**Search over share of Ga replaced by Al for a target band gap of GaInN2 (P3m1)**

At which share of Ga replaced by Al does the band gap of GaInN2 (P3m1) reach 0.88 eV, within 0.03 eV? Calculations with AM05 in SIESTA 5.4.2 answer this. The crystal structures used here were relaxed beforehand with PBEsol. The available settings are limited to 0, 33.3, 66.7 and 100 %.

The search begins at 33.3 %, which gives 0.67 eV. The value is below the target. With one point the direction is unknown. A second run at 100 % gives 1.08 eV. By a straight line through the last two results, the target lies at about 67 %. The nearest setting available is 66.7 %. There the result is 0.89 eV. This matches the target of 0.88 eV within the tolerance. The search stops here.